## Finding the pressure at which ZnBeGe2N4 (I-4) reaches a chosen density

For ZnBeGe2N4 (I-4), the question is what pressure gives a density of 5.487 g/cm³, within 0.007 g/cm³. Runs at different settings were calculated in UPET 0.3.1 with PET-OMat-S. No settings other than 0, 1.5, 3 and 4.5 GPa can be used in the calculations.

The value at 0 GPa, the first setting tried, is 5.437 g/cm³. At this stage the value is too low. Since pressure raises the density, the search moved to 3 GPa, and the calculation there gave 5.529 g/cm³.

A straight line through the last two runs reaches the target at about 1.6 GPa. The nearest setting available is 1.5 GPa, which gives 5.483 g/cm³. With this value inside the tolerance, the search is finished.

All of these runs are collected in the following table, in the order they were carried out.

| pressure (GPa) | density (g/cm³) |
|---|---|
| 0 | 5.437 |
| 3 | 5.529 |
| 1.5 | 5.483 |